The question is which of 9 crystals of space group P6_3/mmc that contain nitrogen has a density of states near the Fermi level of 0.38 states/eV per atom, within 0.01 states/eV per atom. We calculate the density of states near the Fermi level for one candidate at a time, with LDA in GPAW.

We begin from values obtained in earlier calculations. The mean nearest-neighbour distance of each candidate is shown below.

| candidate | mean nearest-neighbour distance (Å) |
|---|---|
| MoN | 2.1284 |
| YTaN2 | 2.2330 |
| LuTaN2 | 2.2155 |
| WMoN2 | 2.1406 |
| ScTaN2 | 2.1746 |
| NbMoN2 | 2.1435 |
| TiMoN2 | 2.1194 |
| CrN | 1.9777 |
| WN | 2.1417 |

To guide the choice, we rely on a trend seen in earlier results for crystals of space group P6_3/mmc that contain nitrogen: where the mean nearest-neighbour distance is larger, the density of states near the Fermi level is mostly lower.

1. The first candidate is ScTaN2. Its density of states near the Fermi level comes out as 0.02 states/eV per atom.
2. Since we are below the target, we move to a smaller mean nearest-neighbour distance. TiMoN2, at 2.1194 Å, gives 0.40 states/eV per atom.
3. Linear estimate from the last two points: a mean nearest-neighbour distance of about 2.1223 Å. The closest remaining candidate is MoN, at 2.1284 Å, and it yields 0.38 states/eV per atom.

The search is complete: this is the crystal we were after, found after three runs.